Question: at which share of Ba replaced by Sr does BaPtSb (P-6m2) reach a density of 8.36 g/cm³, to within 0.01 g/cm³? The answer comes from r2SCAN calculations run in the unnamed plane-wave code. We only have calculations at 0, 33.3, 66.7 and 100 %, so those are the settings to choose from.

A first calculation at 100 % comes out at 8.30 g/cm³.
At the end of the range, the first run gave a value that is too low. That leaves settings on one side only. Next is 66.7 %, which gives 8.31 g/cm³.
Right direction, too small a step. A run further along, at 0 %, comes out at 8.43 g/cm³.
A straight line through the last two runs reaches the target at about 39 %. The nearest available setting is 33.3 %, which gives 8.36 g/cm³.
This is close enough to the target of 8.36 g/cm³, and the search ends after four runs.